### Hunting for a particular density among crystals of space group R-3m that contain chlorine

Here the search runs over 12 crystals of space group R-3m that contain chlorine: the aim is a density of 4.74 g/cm³, within 0.20 g/cm³, and each candidate is calculated on its own with PBE in GPAW. What we do know beforehand is the mean atomic mass of every candidate, as follows.

| candidate | mean atomic mass (u) |
|---|---|
| CsLaCl4 | 68.9 |
| K2BrCl | 48.4 |
| Li4BrCl3 | 26.8 |
| Ba2NCl | 81.0 |
| Pb2NCl | 116.0 |
| KLaCl4 | 53.3 |
| Rb2K2PCl | 52.6 |
| NaInCl4 | 46.6 |
| Li4NCl | 12.9 |
| LiAgCl2 | 46.4 |
| RbLaCl4 | 61.0 |
| Ag2ClF | 67.5 |

Among crystals of space group R-3m that contain chlorine, a higher mean atomic mass has usually gone hand in hand with a higher density. That pattern steers the search.

First up is NaInCl4: its density comes out at 3.10 g/cm³. Too low, so we turn to a higher mean atomic mass, choosing CsLaCl4 (68.9 u), which gives 3.31 g/cm³. To bring the value up, the next choice has a higher mean atomic mass: Ba2NCl, at 81.0 u, giving 4.72 g/cm³. This crystal is the one the search set out to find.